The strain along [100] under uniaxial stress at which Co5Ir (Cmmm) reaches a chosen volume per atom

For Co5Ir (Cmmm), the volume per atom is to be brought to 11.659 Å³, within 0.005 Å³, by choosing the strain along [100] under uniaxial stress. Calculations with MACE-MPA-0 in MACE 0.3.16 at different settings settle the question. Here the available settings are -3, -2, -1 and 0 %, and results exist for no others.

A first calculation at -3 % yields 11.561 Å³. As the value we have is too low, we use the fact that stretching a crystal usually gives it more volume to decide where to go next. This points to -2 %, for which the calculation gives 11.588 Å³. The linear estimate from the last two runs is about +0.6 %, so the next run is at the nearest available setting, 0 %. It gives 11.660 Å³. The result agrees with 11.659 Å³ to within the tolerance, and no further runs are needed.